Calculations with PBEsol in Quantum ESPRESSO 7.5, made one candidate at a time, are used to find which of 15 crystals of space group I-4m2 that contain oxygen reaches a degree of spin polarisation near the Fermi level of 29.88 %, within 3.00 %. The candidates and their known values of mean atomic mass are these:

```
candidate  mean atomic mass (u)
Li2FeCuO4                  24.7
MnCoCu2O4                  38.1
NbVO4                      34.6
Na2MnNiO4                  28.0
NbMnO4                     35.3
Li2FeNiO4                  24.1
Mg2Cu3O5                   31.9
Li2FeCoO4                  24.1
Li2MnCoO4                  24.0
MnCoAg2O4                  49.2
HfVO4                      48.9
TiVO4                      27.1
TaVO4                      49.3
NbCrO4                     34.8
Li2CoCuO4                  25.0
```

Previous results for crystals of space group I-4m2 that contain oxygen suggest a useful rule: where the mean atomic mass is higher, the degree of spin polarisation near the Fermi level is mostly higher too. The search makes use of this. For MnCoCu2O4, the first crystal calculated, the degree of spin polarisation near the Fermi level is 37.82 %. The last result is too high. Going to a lower mean atomic mass means NbMnO4, with 35.3 u, and its result is 74.62 %. The result for NbMnO4 moved away from the target, against the rule of thumb, so the mean atomic mass is not all that counts. The search goes on. Since the value is above the target, a crystal with a lower mean atomic mass comes next. Li2MnCoO4, whose mean atomic mass is 24.0 u, yields 8.09 %. A straight line through the last two results puts the target at a mean atomic mass of about 27.7 u. The nearest of the remaining candidates is Na2MnNiO4, at 28.0 u, and it gives 24.59 %. To bring the value up, the next choice has a higher mean atomic mass: Mg2Cu3O5, at 31.9 u, giving 30.29 %. That settles it: this is the crystal that meets the target of 29.88 %.